The task is to find the pressure at which GaCuO2 (R-3m) has a lattice parameter a of 2.860 Å. A result within 0.006 Å counts. We use PBEsol in VASP. Our choice is limited to 0, 5, 10, 15 and 20 GPa. Any other setting is outside what we can compute.

First try: 0 GPa. This gives 2.974 Å.
We are too high at the moment. Recall that pressure usually shortens the lattice parameters. This points us to 5 GPa, which gives 2.936 Å.
Fit a straight line to the last two points. The target falls at roughly 15.0 GPa. So we run at 15 GPa, the nearest setting. We get 2.871 Å.
That step helped, but not enough. We take the next one in the same direction, to 20 GPa. It returns 2.843 Å.
So the available settings are not fine enough. The target of 2.860 Å falls between the results for 15 GPa and 20 GPa, two neighbours, and both miss. The closer result is for 15 GPa: 2.871 Å. A linear estimate places the target at about 17.0 GPa.